The task is to find, among 12 crystals that contain silicon, a crystal with a shear modulus of 79.98 GPa, within 5.00 GPa. We calculate the shear modulus for one candidate after another, with PET-MAD-S 1.6 in UPET 0.3.1.

For reference, we list the volume per atom of each candidate. These values come from earlier calculations.

| candidate | structure | volume per atom (Å³) |
|---|---|---|
| NaSiPb | P6_3/mmc | 23.81 |
| SiGe5 | P2_1 | 20.36 |
| Cu2HgSiS4 | I-4 | 19.32 |
| ZrHfTiWSi8 | P2 | 14.88 |
| BaAlSi | P-6m2 | 27.68 |
| WMoSi3Ge | Cm | 13.73 |
| Si5Ge6Sn3 | R3m | 24.27 |
| Si4SnC3 | P3m1 | 13.83 |
| WSi3C4 | P3m1 | 10.88 |
| SrHfRu4Si4 | C2/m | 16.30 |
| SiSn3Pb | R3m | 33.28 |
| HfWSi | P3m1 | 17.73 |

Earlier results for crystals that contain silicon show that those with a larger volume per atom mostly have a lower shear modulus. We use this to guide the choice of candidates.

1. For HfWSi, the first crystal we calculate, the shear modulus is 59.48 GPa.
2. We are below the target, and a crystal with a smaller volume per atom comes next: ZrHfTiWSi8, at 14.88 Å³. Its result is 104.84 GPa.
3. The last two results give a linear estimate. The target should lie at a volume per atom of about 16.44 Å³. Among those left, SrHfRu4Si4 is closest at 16.30 Å³. It yields 72.13 GPa.

So the search ends without a match. Taking the results so far together with the rule that guided the search, the crystal we want should have a volume per atom between 14.88 Å³ and 16.30 Å³, yet none of the candidates we have not tried falls in that range. The closest we came was SrHfRu4Si4, at 72.13 GPa.